### Worked example: a target density among crystals that contain titanium

Task: search 12 crystals that contain titanium for a density of 6.7 g/cm³ within 0.2 g/cm³, running PET-OMat-S in UPET for one candidate at a time.

The table below lists the mean atomic mass of each candidate, known in advance.

```
candidate	structure	mean atomic mass (u)
Ti2FeCo	P4/mmm	52.6
Ti3Co3SiGe2	P-6	54.9
ZrHf2Ti2N5	Imm2	61.4
ZrHfTi3MoN6	Cm	49.4
Ti2Al5Pt	P2	53.2
TiRuSi4	R-3m	43.5
TiO	rock salt	31.9
Hf2Ti2ZnAu	Cm	119.2
ZrTiN2	P-3m1	41.8
TiCrS2	P-3m1	41.0
Ti3Cr2MoN6	P-6	35.6
ZrTiCr2Fe2	Amm2	59.1
```

For crystals that contain titanium, earlier results show that those with a higher mean atomic mass mostly have a higher density, so the choice follows mean atomic mass.

1. The search begins with TiRuSi4, giving 4.6 g/cm³.
2. This is too low, so a crystal with a higher mean atomic mass comes next: ZrHf2Ti2N5, with a mean atomic mass of 61.4 u. It gives 9.3 g/cm³.
3. A linear estimate places the target at about 51.5 u in mean atomic mass. Of the remaining crystals, Ti2FeCo (52.6 u) is nearest. Result: 6.7 g/cm³.

Its value matches 6.7 g/cm³ within the tolerance, so this is the crystal looked for.